We want the strain along [100] under uniaxial stress at which the uniaxial stress of LaGa2Ag3O6 (C2/m) reaches 1.3 GPa, within 0.3 GPa, and we find it with HSE06 calculations in the unnamed plane-wave code. Here the calculations cover -2, -1, +1 and +2 % and no other settings.

Running first at +2 %, we get 2.9 GPa. Right now we are too high. Here the physics helps: more stretching needs more tensile stress. That points us to -1 %, which gives -1.5 GPa. If we draw a straight line through the last two points, it reaches the target near +0.9 %. We run the closest available setting, +1 %, and get 1.5 GPa. Close enough: the result sits within the tolerance, so the search ends here.

Below, the runs appear in the order we made them, each one as described above.

| strain (%) | uniaxial stress (GPa) |
|---|---|
| 2 | 2.9 |
| -1 | -1.5 |
| 1 | 1.5 |